Target: a volume per atom of 31.683 Å³ for RbCl (rock salt), within 0.200 Å³. Parameter: pressure. Method: PET-OMAD-S in UPET 0.3.1. Settings other than 0, 0.5, 1 and 2 GPa cannot be run.

A first calculation at 0 GPa yields 35.009 Å³.

So far the value is too high. It is known that pressure lowers the volume per atom. The next setting is therefore 1 GPa, which gives 33.174 Å³.

A straight line through the last two points meets the target at about 1.81 GPa, so the next run is at 2 GPa, the nearest available setting. It gives 31.802 Å³.

This is within the tolerance, and the search ends.